## Worked example: finding the biaxial strain in the (10-10) plane at which SiGe (P-6m2) reaches a chosen maximum zone-centre phonon frequency without LO shift

Let us find the biaxial strain in the (10-10) plane at which SiGe (P-6m2) reaches a maximum zone-centre phonon frequency without LO shift of 394.4 cm⁻¹, to within 1.0 cm⁻¹. We try settings one at a time, calculating each with tblite at the GFN1-xTB level. Keep in mind that results can be obtained for -1.5, -1, -0.5 and 0 % only, so those are the settings we can check.

Our first try is at −0.5 %, and it comes out at 387.4 cm⁻¹. Too low so far. To see which way the value moves, we make a second run at 0 %, which gives 379.9 cm⁻¹. A straight line through the last two runs reaches the target at about −0.97 %. The nearest available setting is −1 %, and it gives 394.5 cm⁻¹. The result falls within the tolerance, so the search is finished after three runs.

To keep track of the steps, the following table gives each run in turn, starting with the first.

| strain (%) | max. phonon at Γ, no LO shift (cm⁻¹) |
|---|---|
| −0.5 | 387.4 |
| 0 | 379.9 |
| −1 | 394.5 |